With r2SCAN in the unnamed plane-wave code, the maximum zone-centre phonon frequency without LO shift of 16 crystals that contain magnesium is calculated in turn to find one within 20 cm⁻¹ of 192 cm⁻¹. Earlier calculations supply the following values of mean nearest-neighbour distance:

```
candidate,mean nearest-neighbour distance (Å)
MgF2 (rutile),1.980
Mg2VGaP4 (I-4),2.348
Mg2ZnHgO4 (P4mm),2.055
MgZnO2 (R3m),1.969
Mg3ZnSe4 (Cmmm),2.700
MgZnCd2Te4 (Amm2),2.735
RbMgF3 (cubic perovskite),2.198
MgZnHgTe3 (P3m1),2.728
Li2MgSn (P4/mmm),2.932
MgHfIn2O6 (P-3m1),2.089
MgGaInO4 (R3m),1.983
MgCl2 (Pnnm),2.488
MgZn2HgTe4 (P-4m2),2.702
La2MgCdAg4 (P4/mmm),3.119
MgGeN2 (I-42d),1.922
MgHfTlAg (F-43m),2.983
```

For crystals that contain magnesium, earlier results link a larger mean nearest-neighbour distance to lower values of maximum zone-centre phonon frequency without LO shift in most cases, which guides the choice of candidate. The first result, for Mg2ZnHgO4, is 582 cm⁻¹. This is more than the target, which points toward a larger mean nearest-neighbour distance. Li2MgSn, with 2.932 Å, gives 364 cm⁻¹. The value is too high, so La2MgCdAg4 is tried next for its larger mean nearest-neighbour distance of 3.119 Å. It gives 178 cm⁻¹. That meets the target of 192 cm⁻¹, and the search stops after three runs.